The task is to find, among 16 crystals that contain chromium, a crystal whose bulk modulus is 264.0 GPa, within 10.0 GPa. Each candidate is calculated in turn with r2SCAN as implemented in the unnamed plane-wave code.

The table below lists the volume per atom of the candidates, as obtained in earlier calculations.

| candidate | structure | volume per atom (Å³) |
|---|---|---|
| CrGaCo2 | Heusler | 11.415 |
| CrMoC2 | P4/mmm | 9.777 |
| VCrB4 | Pmma | 7.804 |
| Li3CrS4 | P-43m | 25.609 |
| Cr2Al | I4/mmm | 12.351 |
| Rb3Cr2Cl9 | P6_3/mmc | 27.137 |
| TaCrC2 | P4/mmm | 10.356 |
| CrReO4 | P-43m | 13.961 |
| Cr2Pd3Pt5 | Pm | 14.927 |
| Cr2N | P-31m | 9.468 |
| CrPd4 | I4/m | 14.833 |
| CrBiO3 | R32 | 12.847 |
| Nb5Cr4W | P4/mmm | 15.151 |
| CrP | Pnma | 11.966 |
| CrN | I4/mmm | 8.950 |
| CrMoCN | P-6m2 | 9.138 |

For crystals that contain chromium, earlier results indicate that the bulk modulus is mostly lower when the volume per atom is larger. The search makes use of this.

The search begins with Li3CrS4. Its bulk modulus is 12.7 GPa. The value falls short of the target, so we turn to a smaller volume per atom and calculate CrGaCo2 (11.415 Å³), which yields 215.2 GPa. A linear estimate from the last two results places the target near a volume per atom of 7.994 Å³. The closest remaining candidate is VCrB4 (7.804 Å³), which yields 258.6 GPa. This value agrees with the target of 264.0 GPa within the tolerance, so this crystal is the one looked for.